This page tracks a search among 8 crystals of space group P6_3/mmc. The goal is a band gap of 1.0 eV, give or take 0.1 eV. Candidates are calculated one by one with LDA in ABINIT 10.8.3. The crystal structures were relaxed beforehand with PBE.

We list the mean atomic mass of each candidate, which is already known.

| candidate | mean atomic mass (u) |
|---|---|
| Hf2SN2 | 83 |
| AgBiO2 | 87 |
| LiBeSb | 46 |
| Sn2SN2 | 59 |
| NaBiO2 | 66 |
| LiBeAs | 30 |
| Sn | 119 |
| LiBeBi | 75 |

For crystals of space group P6_3/mmc, earlier results link mean atomic mass and band gap. As the mean atomic mass rises, the band gap usually falls. The choice follows that link. Candidate 1 is Sn2SN2. It gives 0.0 eV. This is too low. So we pick a crystal with a lower mean atomic mass: LiBeAs, at 30 u. It gives 1.3 eV. From a linear estimate, the target sits at a mean atomic mass of about 37 u. LiBeSb (46 u) is the closest candidate left. We get 1.0 eV. The result is close enough to the target. So this crystal is the one we wanted.